At which biaxial strain in the (001) plane does the band gap of Ga5InN6 (Cm) come to 0.795 eV, within 0.020 eV? We determine this with PBEsol in VASP. Calculations are possible at 0, +1.5, +3 and +4.5 % and at no intermediate or further settings.

A first calculation at +1.5 % gives 1.191 eV. Since the result is too high and one run does not fix the direction, a second run follows at +3 %. It gives 0.992 eV. From a linear estimate through the last two runs, the target lies at about +4.5 %. The closest setting we can use is +4.5 %, which gives 0.794 eV. The value falls within the tolerance, and the search concludes here.